The aim of this part of the work was to locate the biaxial strain in the (0001) plane for which the c-axis lattice thermal conductivity at 300 K of ZnO (wurtzite) equals 44.3 W/(m K) within a tolerance of 0.7 W/(m K). The calculations were carried out with PBEsol in VASP 6.6.1. Since runs are possible only at 0, +1.2, +2.4 and +3.6 %, the answer is restricted to these values.

The search started from +1.2 %, which gives a value of 49.0 W/(m K). Being too high, this result called for a second run to establish the direction of change. At +2.4 %, we obtain 44.4 W/(m K). The result is thus within the tolerance, and the search concluded after two runs in total.